## Finding the pressure that gives Si3GeO8 (P-4m2) a chosen effective electron mass

At what pressure does the effective electron mass of Si3GeO8 (P-4m2) come to 0.87 mₑ, within 0.04 mₑ? I answered this with rev-vdW-DF2 calculations in CP2K 2026.2. All structures had first been relaxed with PBE, and these relaxed structures were then used for the calculations. For this part of the report, the only settings that could be modelled were 0, 3, 6 and 9 GPa.

The search began with a run at 0 GPa, giving 0.72 mₑ. The first run used the setting at one end of the available range, and the value it gave was too low. This meant that only the settings on one side of it were left to try, so the next run used 6 GPa, which gave 1.06 mₑ. A linear estimate from the last two runs puts the target at roughly 2.6 GPa, so the next run was at 3 GPa, the closest setting available. It gives 0.85 mₑ. This lies close enough to the target of 0.87 mₑ, and the search was therefore stopped after three runs.